# Finding the biaxial strain in the (0001) plane that gives CaAlSiH (P3m1) the wanted volume per atom

For CaAlSiH (P3m1), we search for the biaxial strain in the (0001) plane that gives a volume per atom of 16.41 Å³, with a tolerance of 0.03 Å³. The calculations use PBEsol+D3 in GPAW 26.7.0. The available settings are -3, -2, -1 and 0 %. Nothing in between can be computed.

The first setting is 0 %, which gives 16.50 Å³.

We know that stretching a crystal usually gives it more volume. With the current value too high, that points towards -1 %, and the run there gives 16.34 Å³. Between -1 % and 0 % there is no further setting to try, and neither of them lands within the tolerance of the target. Of the two, -1 % comes closest with 16.34 Å³. If we draw a straight line between the results, 16.41 Å³ is reached at about -0.6 %.